At which pressure does the density of CdGeAs4P2 (P-6m2) reach 6.29 g/cm³, within 0.04 g/cm³? Calculations with PBEsol in GPAW answer this. Runs can only be done at 0, 3, 6 and 12 GPa. Nothing in between is available.

We start at 0 GPa and obtain 6.08 g/cm³.

We know that pressure raises the density. With the value so far too low, the next setting to try is 3 GPa. It gives 6.29 g/cm³. This meets the tolerance, which ends the search after two runs.